Finding the pressure that gives Zn2AsF (R3m) the density we want

This example shows how to search for the pressure that brings the density of Zn2AsF (R3m) to 6.28 g/cm³, within 0.08 g/cm³. Each run is a PBEsol calculation in the unnamed code. You cannot pick any setting you like, though. A run can be carried out at 0, 5, 10 and 15 GPa only.

At 0 GPa, the first run comes out at 5.76 g/cm³.

At the moment the value is too low. It helps to recall that pressure raises the density. Following this, we choose 5 GPa, and the result is 6.28 g/cm³. At 5 GPa the result is 6.28 g/cm³, which meets the target of 6.28 g/cm³. It took two runs.